# Volume per atom of HgPbTe2 (R-3m) as a function of pressure

The task is to find the pressure at which HgPbTe2 (R-3m) has a volume per atom of 31.42 Å³, within 0.10 Å³. The runs use PET-OMat-S in UPET 0.3.1. Runs can be made only at 0, 1, 2 and 4 GPa. Settings in between cannot be run.

A first calculation at 0 GPa yields 32.18 Å³.

Because pressure lowers the volume per atom and the current value is too high, the next setting to try is 1 GPa. This yields 31.42 Å³. The result is close enough to the target 31.42 Å³. No further run is needed.